### Looking through films with (11-20) faces for the right net spin moment per atom

Here is the search for a net spin moment per atom of 0.89 μB, within 0.06 μB, among 12 films with (11-20) faces. Each candidate was calculated in turn with r2SCAN in the unnamed code. All structures had been relaxed beforehand with PBEsol. The table below collects the density of states near the Fermi level of the candidates from earlier calculations.

\begin{tabular}{lrrr}
\hline
candidate & crystal structure & film & DOS within 0.2 eV of the Fermi level (states/eV per atom) \\
\hline
MnSb(11-20) & – & 8 Å, Mn at the surface & 0.445 \\
Co2Ni2Pt(11-20) & R3m & 5.1 Å & 0.850 \\
CoCu(11-20) & WC type & 3.7 Å & 0.517 \\
CoNiCu4(11-20) & R-3m & 3.8 Å & 0.536 \\
FeCoNi(11-20) & P3m1 & 6.2 Å & 0.849 \\
Ta2Nb3VC3(11-20) & – & 9 Å, V at the surface & 0.430 \\
Co3Ni3Pd2Pt(11-20) & – & 8 Å, Pt at the surface & 0.872 \\
FeCo5(11-20) & P-6m2 & 6.1 Å & 0.764 \\
MnPtSb2(11-20) & – & 8 Å, Pt at the surface & 0.483 \\
CoAg(11-20) & WC type & 9.3 Å & 0.609 \\
MgMnMo2N4(11-20) & P-3m1 & 7.1 Å & 0.390 \\
CoCu2Ag(11-20) & P-6m2 & 5.2 Å & 0.428 \\
\hline
\end{tabular}

Earlier results for films with (11-20) faces show that those with a higher density of states near the Fermi level mostly have a larger net spin moment per atom as well, so I used that to guide the choice.

I started with CoNiCu4(11-20), which gave 0.44 μB. With the result too low, FeCo5(11-20) came next because of its higher density of states near the Fermi level (0.764 states/eV per atom). It gave 2.00 μB. Drawing a straight line through the last two points suggests a density of states near the Fermi level of roughly 0.602 states/eV per atom. The closest remaining candidate is CoAg(11-20), at 0.609 states/eV per atom, which gave 0.92 μB. That matches the target of 0.89 μB, so the search among the crystals ended here after three runs.